# Reaching a set band gap in MgGeO3 (R-3) by adjusting the strain along [11-20] under uniaxial stress

Which strain along [11-20] under uniaxial stress brings the band gap of MgGeO3 (R-3) to 4.113 eV, give or take 0.010 eV? The answer comes from LDA calculations in VASP. The data set covers -0.75, 0, +0.75 and +1.5 % and no intermediate settings.

The search opens with a run at +0.75 %, which gives 4.136 eV. The value is above the target. With only one run, the direction is not yet known, so 0 % is tried next and gives 4.199 eV.

That step moved away from the target. Going to the other side, the run at +1.5 % gives 4.071 eV. Although the target of 4.113 eV lies between the results for +0.75 % and +1.5 %, no available setting reaches it within the tolerance. These two settings are neighbours. The closest result belongs to +0.75 %, at 4.136 eV, and interpolating linearly gives about +1.02 % for the target.

Each run mentioned so far is given below, in order of execution.

| strain (%) | band gap (eV) |
|---|---|
| 0.75 | 4.136 |
| 0 | 4.199 |
| 1.5 | 4.071 |